This search runs through 8 crystals that contain zirconium, one calculation at a time, until one has a maximum zone-centre phonon frequency without LO shift of 425.94 cm⁻¹, within 8.00 cm⁻¹. All calculations use PBE+D3(BJ) in VASP. The table below gives the mean nearest-neighbour distance for each candidate, taken from earlier calculations.

| candidate | mean nearest-neighbour distance (Å) |
|---|---|
| ZrPtSe4 (P2/m) | 2.583 |
| CeZrS2O2 (R3m) | 2.362 |
| ZrHf2Se6 (P-31m) | 2.668 |
| ZrAg2WS4 (P3m1) | 2.465 |
| ZrZnI6 (R3) | 2.846 |
| ZrSiTe (P4/nmm) | 2.767 |
| ZrHfSeS3 (Pm) | 2.560 |
| ZrTiS4 (P-3m1) | 2.488 |

Among crystals that contain zirconium, a larger mean nearest-neighbour distance has mostly gone together with a lower maximum zone-centre phonon frequency without LO shift in earlier results, and the search makes use of this.

Starting with ZrPtSe4, we find a maximum zone-centre phonon frequency without LO shift of 240.41 cm⁻¹. The result is below the target. Turning to a crystal with a smaller mean nearest-neighbour distance, we pick CeZrS2O2 (2.362 Å) and get 494.96 cm⁻¹. A linear estimate from the two latest results suggests a mean nearest-neighbour distance of roughly 2.422 Å. Among those not yet tried, ZrAg2WS4 is nearest, with 2.465 Å. Its result is 425.01 cm⁻¹. The value now falls within the accepted range around the target, so this is the crystal the search was after.